## Finding a given density among crystals of space group R-3m

A density of 2.239 g/cm³, within 0.100 g/cm³, is sought among 11 crystals of space group R-3m. The density of each candidate is obtained separately from a rev-vdW-DF2 calculation in VASP.

Already known for all of them, the mean atomic mass is shown in the following table.

```
candidate  mean atomic mass (u)
GeBi2Se4                    115
GePbI2F2                     95
MgGa2Se4                     69
Sn2SeS3                      69
Ca2N                         31
GePbI2Br2                   116
Sb2Te2Se                    116
GePbI2Cl2                   101
NaAl2As2                     45
Zr2Ti2C3N                    41
VSeS                         54
```

For crystals of space group R-3m, earlier calculations indicate that where the mean atomic mass is higher, the density is mostly higher as well. This trend steers the search.

1. The crystal GePbI2Cl2 comes first, and its density turns out to be 5.046 g/cm³.
2. To bring the result down, a crystal with a lower mean atomic mass is needed, and Zr2Ti2C3N, with a mean atomic mass of 41 u, gives 5.994 g/cm³.
3. The rule of thumb fails for Zr2Ti2C3N, whose result lies further from the target than before. Evidently the mean atomic mass is not the only factor, and the search proceeds. As the result is too high, the search moves to a lower mean atomic mass and takes Ca2N (31 u), which comes out at 2.227 g/cm³.

The value is close enough to the target of 2.239 g/cm³, so the search ends with this crystal.